# Strain along [001] under uniaxial stress needed for a chosen density in Mg3ZnTe4 (Cmmm)

We look for the strain along [001] under uniaxial stress at which Mg3ZnTe4 (Cmmm) has a density of 5.23 g/cm³. A deviation of up to 0.01 g/cm³ is accepted. Each run is an r2SCAN calculation with GPAW. Runs can be done at -1.5, 0, +1.5 and +3 % and nowhere else. Any answer has to come from one of these settings.

Starting point: 0 %. This gives 5.17 g/cm³.

The search stands at a value that is too low. It is known that stretching a crystal usually lowers its density. Following that, the next setting is −1.5 %. It gives 5.22 g/cm³. That is within the tolerance of the target. The search ends here.